The aim of this experiment is to find the biaxial strain in its plane at which Mo2SeS3 (single layer) has a minimum direct gap of 1.916 eV, with a tolerance of 0.010 eV. The runs use HSE06 in VASP. All calculations start from structures that were relaxed earlier with PBE. We can perform runs at 0, +0.5, +1 and +2 %, but at no other settings.

The first run, at +1 %, gives 2.026 eV. A second run at 0 % is needed, as the value is too high and one point alone cannot show which way to go. It yields 2.148 eV. The last two runs, joined by a straight line, point to roughly +1.90 %. The closest setting that can be used is +2 %, and it yields 1.909 eV. That is within the tolerance, and no further run is needed.